This section looks for the biaxial strain in the (10-10) plane that brings the density of ZnHgS2 (P3m1) to 6.09 g/cm³ within 0.01 g/cm³. Each run is a Stillinger-Weber calculation in LAMMPS 22 Jul 2025. The settings we are able to run are -1, -0.5, 0, +0.5 and +1 %, and no others.

We start at 0 % and get 6.14 g/cm³. We know that stretching a crystal usually lowers its density. With the current value too high, that points towards +1 %, and the run there gives 6.08 g/cm³. This is within the tolerance of the target, so the search stops here.